The question is which strain along [100] under uniaxial stress gives Y3AlIn4N8 (C222) a density of 6.818 g/cm³, to within 0.008 g/cm³, and it is answered by MACE-MPA-0+D3(BJ) calculations in MACE. Here the available settings are 0, +1.5, +3 and +4.5 %, and results exist for no others.

A first calculation at 0 % yields 6.983 g/cm³. We know that stretching a crystal usually lowers its density. With the value so far too high, this tells us to continue with +1.5 %, and that run yields 6.929 g/cm³. Taking the last two runs as points on a straight line puts the target at roughly +4.6 %. Running at +4.5 %, as near to that as the settings allow, gives 6.817 g/cm³. The result agrees with 6.818 g/cm³ to within the tolerance, and no further runs are needed.